Among 11 crystals that contain silicon, I looked for one with a mean nearest-neighbour distance of 1.7653 Å, within 0.0300 Å, calculating the mean nearest-neighbour distance with PBEsol in Quantum ESPRESSO 7.5 for one candidate at a time.

Below is the mean atomic mass of every candidate, which did not need to be calculated:

```
candidate   structure  mean atomic mass (u)
AlSiP            P3m1                    29
ZrHf2SiO8        Cmmm                    50
Al3Si6N11        P4bm                    20
Y2Si2O7          C2/m                    31
HfTi3Si4       P2_1/m                    54
Si3Sb4          Fd-3m                    82
NiRuSi2        P4/mmm                    54
SiGe3Sn2         P3m1                    81
MnCoSi           Pnma                    47
SiO2           P6_222                    20
ZrHfSiGeO8         Pm                    42
```

Among crystals that contain silicon, a higher mean atomic mass has mostly gone together with a larger mean nearest-neighbour distance in earlier results, and this guided the search. For SiGe3Sn2, the first candidate, the result was 2.4820 Å. The result being too high, the next candidate was ZrHfSiGeO8, which has a lower mean atomic mass (42 u). It gave 1.9011 Å. A straight line through the last two results puts the target at a mean atomic mass of about 33 u. Of the candidates left, Y2Si2O7 comes nearest, at 31 u, and it gave 1.7451 Å. This is the crystal I was looking for, so the search ends here.